Aim: find the biaxial strain in the (0001) plane at which GeC (wurtzite) has a minimum direct gap of 3.55 eV, within 0.03 eV. Calculations with LDA (VWN) in FLEUR. Geometries come from an earlier relaxation with PBEsol. Runs can be set up at -2.25, -1.5, -0.75 and 0 %. Intermediate settings are not possible.

At 0 % the first run gives 2.90 eV. The starting setting was the end of the available range, and its value was too low. The search can move in one direction only. Next: -1.5 %, giving 3.34 eV. A straight line through the last two runs reaches the target at about -2.22 %. Nearest available setting -2.25 %: 3.57 eV. The target was 3.55 eV, and this result is within tolerance. Done.